# TaC (rock salt): setting the density by changing the share of C replaced by Si

At which share of C replaced by Si does the density of TaC (rock salt) reach 11.741 g/cm³, within 0.200 g/cm³? Calculations with PBE in the unnamed code answer this. Only the values 0, 25, 50, 75 and 100 % can be sampled in the calculations.

A first run at 75 % yields 10.890 g/cm³. The value is too low. With one run, the direction is not yet known. A second run at 100 % gives 10.173 g/cm³. The last two runs, joined by a straight line, point to about 45 %. At 50 %, the nearest available setting, the result is 11.795 g/cm³. This meets the target of 11.741 g/cm³ within the tolerance. The search ends.

For reference, every run is listed below in the order it was made.

```
share replaced (%)  density (g/cm³)
75                           10.890
100                          10.173
50                           11.795
```